**Search among crystals of space group P-6m2 for a target formation energy**

This search looked among 11 crystals of space group P-6m2 for one with a formation energy of -1.8274 eV/atom, within 0.1000 eV/atom, calculating one candidate after another with SevenNet-l3i5 in SevenNet.

The candidates, with their mean nearest-neighbour distance from earlier calculations, were as follows.

<table>
<tr><th>candidate</th><th>mean nearest-neighbour distance (Å)</th></tr>
<tr><td>Fe3Se2S</td><td>2.373</td></tr>
<tr><td>MgHfIn2O6</td><td>2.057</td></tr>
<tr><td>Mg3CuS4</td><td>2.450</td></tr>
<tr><td>Co12Pd3Ir</td><td>2.485</td></tr>
<tr><td>Ni2AuSn</td><td>2.525</td></tr>
<tr><td>AlCo6Mo</td><td>2.487</td></tr>
<tr><td>AlGaIn2S6</td><td>2.463</td></tr>
<tr><td>LuY2ScO6</td><td>2.151</td></tr>
<tr><td>LuScAl2O6</td><td>2.052</td></tr>
<tr><td>TaNbN2</td><td>2.238</td></tr>
<tr><td>Fe5Pd</td><td>2.455</td></tr>
</table>

Previous results for crystals of space group P-6m2 indicated that the formation energy mostly rose with the mean nearest-neighbour distance, those with a larger mean nearest-neighbour distance having a higher formation energy. The search followed this. The search began with Fe3Se2S, which gave -0.1391 eV/atom. The result was too high. Next came LuY2ScO6, with a smaller mean nearest-neighbour distance of 2.151 Å, which gave -3.5396 eV/atom. By a straight line through the last two points, the target lay at a mean nearest-neighbour distance of about 2.263 Å. Among the remaining candidates TaNbN2 was nearest (2.238 Å) and gave -1.1499 eV/atom. Search stopped after three runs. The results and the guiding rule placed the mean nearest-neighbour distance of the wanted crystal between 2.151 Å and 2.238 Å. No candidate left untried had a mean nearest-neighbour distance in that interval. Closest result: TaNbN2, with -1.1499 eV/atom.